# Search over strain along [100] under uniaxial stress for the volume per atom of BaMoO4 (I4_1/a)

Goal: find the strain along [100] under uniaxial stress at which BaMoO4 (I4_1/a) has a volume per atom of 16.807 Å³, within 0.010 Å³. We use PET-MAD-S 1.6 calculations in UPET. The data set covers -3, -1.5, 0, +1.5 and +3 % and no other settings.

The search begins at 0 %, with a result of 16.757 Å³. So far the result is too low. We know that stretching a crystal usually gives it more volume. This points to +3 %, which gives 16.859 Å³. A linear estimate places the target at about +1.5 %. So the next run is at +1.5 %, which gives 16.809 Å³. This matches the target of 16.807 Å³ within the tolerance. The search stops after three runs.